### Finding the share of Pt replaced by Au at which SrPtAs (P6_3/mmc) has a given lattice parameter c

Exercise: at which share of Pt replaced by Au does the lattice parameter c of SrPtAs (P6_3/mmc) reach 8.78 Å, within 0.01 Å? We answer this with calculations using MACE-MPA-0 in MACE. Calculations are available only at 0, 25, 62.5, 75 and 100 %.

First, a run at 100 %. This gives 8.71 Å.
The first run used a setting at one end of the range, and its value is too low. Only settings on one side remain. The next run uses 62.5 %. It gives 8.78 Å.
This meets the target of 8.78 Å within the tolerance. The search took two runs.